## Setting the maximum zone-centre vibration frequency of Si (diamond): a search over share of Si replaced by Ge

At which share of Si replaced by Ge does the maximum zone-centre vibration frequency of Si (diamond) reach 522.0 cm⁻¹, within 6.0 cm⁻¹? This is answered with Tersoff calculations in LAMMPS 22 Jul 2025. Runs are available only at 0, 25, 62.5 and 87.5 %.

Run 1 at 0 % yields 536.0 cm⁻¹.
Run one sat at the edge of the available settings and came out too high. With one side left to search, 25 % is next. Result: 517.9 cm⁻¹.
The target is 522.0 cm⁻¹, and this result is within tolerance. The search ends after two runs.
Exactly 522.0 cm⁻¹ corresponds, by interpolation, to about 19.3 %.